We have 10 crystals of three elements and want one with a maximum atomic spin moment of 2.7 μB, give or take 0.1 μB. The maximum atomic spin moment is obtained from PBEsol calculations in ABINIT 10.8.3, for one candidate after another. Note for reference: the atomic positions and cells were relaxed with PBE before these calculations were run. Earlier calculations give the following values of density of states near the Fermi level for the candidates.

| candidate | DOS within 0.2 eV of the Fermi level (states/eV per atom) |
|---|---|
| TiFeSb (half-Heusler) | 1.845 |
| TiVP2 (Imm2) | 0.946 |
| FeNiB2 (Amm2) | 0.423 |
| MnFeSn4 (I422) | 0.644 |
| CrCoGe2 (P2_1) | 0.765 |
| MnRuSn4 (I422) | 0.532 |
| TiFeSn (half-Heusler) | 1.132 |
| TiFeP (half-Heusler) | 1.605 |
| CoBC (P-6m2) | 1.043 |
| NbCo6Mo (P-6m2) | 0.993 |

Among crystals of three elements, a higher density of states near the Fermi level has mostly gone together with a smaller maximum atomic spin moment in earlier results, and we use this to choose.

For the first candidate, TiFeSn, the calculation gives 1.5 μB.

The value is below the target, so we turn to a crystal with a lower density of states near the Fermi level. For MnFeSn4, at 0.644 states/eV per atom, the result is 2.5 μB.

Fitting a straight line to the last two results gives a density of states near the Fermi level of about 0.546 states/eV per atom for the target. The best match left is MnRuSn4, with 0.532 states/eV per atom, and it gives 2.8 μB.

With 2.8 μB, MnRuSn4 meets the target of 2.7 μB, after three runs.